# The share of Se replaced by S at which Na2MgSe2 (P-4m2) reaches a given band gap

At what share of Se replaced by S does the band gap of Na2MgSe2 (P-4m2) come to 2.246 eV, within 0.030 eV? This is answered by calculations with PBEsol, carried out in VASP 6.6.1. Within this data set, results can only be looked up at 0, 25, 50, 75 and 100 %.

A first run is made at 25 %. It gives 2.299 eV. This is too high. With one run it is not yet clear which way to go, so a second run is made at 75 %. It gives 2.557 eV.

Going in that direction made the result worse, so the run at 0 %, on the other side, comes next and gives 2.226 eV. This is within the tolerance, and the search ends after three runs. An interpolation between the runs puts the setting for exactly 2.246 eV at about 6.8 %.